Looking through crystals of space group R3m to match a required density

The task was to find which of 12 crystals of space group R3m had a density of 1.0 g/cm³, within 0.2 g/cm³. The density was calculated with PBE in the unnamed code for one candidate at a time.

The mean atomic mass of each candidate was already known and is listed in the following table.

| candidate | mean atomic mass (u) |
|---|---|
| Si3C | 24.07 |
| Cd5Se3S2 | 86.31 |
| Si4N | 25.27 |
| Be2H3 | 4.21 |
| TaMo2C3 | 68.15 |
| ZnS | 48.72 |
| Mg5Te2 | 53.82 |
| Ti4C3 | 32.50 |
| Hf4O7 | 75.09 |
| BaTiO3 | 46.64 |
| NaF | 20.99 |
| GeSn3Te4 | 117.39 |

Among crystals of space group R3m, a higher mean atomic mass had mostly come with a higher density in earlier results, so this trend was followed when picking candidates.

The first calculation was for NaF, and the result was 2.4 g/cm³. To bring the value down, a candidate with a lower mean atomic mass was needed. The choice was Be2H3, at 4.21 u, and its result was 1.0 g/cm³. The result was within the tolerance, so this crystal was the one looked for.